This section searches 9 crystals that contain zirconium for a mean nearest-neighbour distance of 2.833 Å, with a tolerance of 0.020 Å. We compute the mean nearest-neighbour distance of one candidate after another with SevenNet-l3i5 in SevenNet. The table below gives the known mean atomic mass of each candidate.

\begin{tabular}{lr}
\hline
candidate & mean atomic mass (u) \\
\hline
Sr2ZrHfO6 (P4/m) & 54 \\
Sr2ZrTiO6 (Pmna) & 41 \\
ZrHfCoNi3Si4 (P2) & 62 \\
Zr2GaNi8Ag (R3m) & 69 \\
ZrSnPb2O6 (Amm2) & 72 \\
Ba2Zr2Se5S (Amm2) & 88 \\
Ba4ZrTiSn2O12 (I4/mmm) & 56 \\
Zr3SnPb2O9 (P4/mmm) & 63 \\
ZrTiGe2O8 (C222) & 34 \\
\hline
\end{tabular}

For crystals that contain zirconium, previous results indicate that mean atomic mass and mean nearest-neighbour distance mostly rise together, so that a higher mean atomic mass points to a larger mean nearest-neighbour distance. This serves as a guide in the search.

For Zr2GaNi8Ag, our first candidate, the calculation yields 2.532 Å. We are below the target and move to Ba2Zr2Se5S, whose mean atomic mass of 88 u is higher. This gives 2.827 Å. The crystal therefore satisfies the condition, and the search stops here.